The task: find one of 12 crystals of space group I-4m2 whose elastic constant C33 is 273.90 GPa, within 8.00 GPa. We calculate candidates one by one with PET-OMat-S in UPET 0.3.1.

Here is the volume per atom of each candidate, as known from earlier calculations.

| candidate | volume per atom (Å³) |
|---|---|
| In2BP3 | 20.687 |
| Cd5TeSe2S2 | 29.516 |
| Ga3As2P | 22.797 |
| TiAlAgRu | 15.365 |
| CoNi2Pd | 12.011 |
| In2TlP3 | 27.134 |
| Mg2HgSe2S | 26.786 |
| GaIn2As3 | 27.658 |
| Al2GaN3 | 11.010 |
| ZrCoNiSi2 | 13.648 |
| Li2FeCuO4 | 8.944 |
| ZrHfO4 | 14.365 |

Earlier results for crystals of space group I-4m2 show that those with a larger volume per atom mostly have a lower elastic constant C33. We use this to guide the choice. The search begins with GaIn2As3, at an elastic constant C33 of 75.87 GPa. This is too low. So we pick a crystal with a smaller volume per atom: Al2GaN3, with 11.010 Å³. It gives 275.59 GPa. So this crystal is the one we want. The search ends.